The aim is to find, among 11 crystals of three elements, one with a density of 6.6 g/cm³, within 0.2 g/cm³. Candidates are calculated one by one with PBEsol in Quantum ESPRESSO.

For every candidate the mean atomic mass is known in advance:

| candidate | structure | mean atomic mass (u) |
|---|---|---|
| ScNbC2 | R-3m | 40.5 |
| ZnHgS2 | R3m | 82.5 |
| NiAg2Sn | F-43m | 98.3 |
| InAuSe2 | R3m | 117.4 |
| Na2LiF3 | Immm | 18.3 |
| SiGeO4 | I-4m2 | 27.5 |
| Ba3Zn2Cd | P-3m1 | 109.2 |
| TaNb2P3 | P-6m2 | 76.6 |
| FeCoSi2 | P2_1 | 42.7 |
| In2TeC | R3m | 92.3 |
| Fe2CoNi | P4/mmm | 57.3 |

The choice is guided by earlier results for crystals of three elements: where the mean atomic mass is higher, the density is mostly higher as well.

The first candidate is NiAg2Sn, with a density of 10.2 g/cm³. Above the target. FeCoSi2 has a lower mean atomic mass, 42.7 u, and gives 6.6 g/cm³. A match. Search finished after two runs.